Which biaxial strain in the (010) plane puts the minimum direct gap of HfTiO4 (P2_1/m) where we want it

To find the biaxial strain in the (010) plane that brings the minimum direct gap of HfTiO4 (P2_1/m) to 3.513 eV (within 0.002 eV), I ran a series of PBE calculations with Quantum ESPRESSO. For this one, runs can be done at -2.4, -1.2, 0, +1.2 and +2.4 % and nowhere in between.

I started at 0 %, which gives 3.475 eV. Too low, but a single run doesn't show the trend. A second run at +2.4 % gives 3.383 eV. Drawing a straight line through the last two points puts the target near -1.0 %. The closest setting I can use is -1.2 %, and it gives 3.513 eV. That meets the target within the tolerance, and the search ends here.